Screening crystals of three elements for a crystal with a given minimum direct gap

Among 12 crystals of three elements, we look for a minimum direct gap of 1.9 eV, within 0.1 eV, by computing one candidate at a time with WC in PySCF. The geometries stem from an earlier relaxation at the PBEsol level.

The following table gives the known mean atomic mass of each candidate.

| candidate | mean atomic mass (u) |
|---|---|
| NbBiO4 (Cmmm) | 61 |
| ZrPdSi (half-Heusler) | 75 |
| SrHfO3 (cubic perovskite) | 63 |
| KMgF3 (cubic perovskite) | 24 |
| SnSiO4 (F-43m) | 35 |
| ZrPdGe (half-Heusler) | 90 |
| CaTiO3 (cubic perovskite) | 27 |
| ZrPdSn (half-Heusler) | 105 |
| ZrPtGe (half-Heusler) | 120 |
| Ba2CdAs2 (Cmc2_1) | 107 |
| ScNiBi (half-Heusler) | 104 |
| AlIn3N4 (P-43m) | 53 |

The choice of candidates follows a trend seen in earlier results for crystals of three elements. In these, a higher mean atomic mass usually comes with a smaller minimum direct gap. Our first calculation, for KMgF3, gives 7.4 eV. A higher mean atomic mass should lower the result, so we calculate ZrPtGe, with 120 u, and find 1.9 eV. This crystal fulfils the criterion, which concludes the search.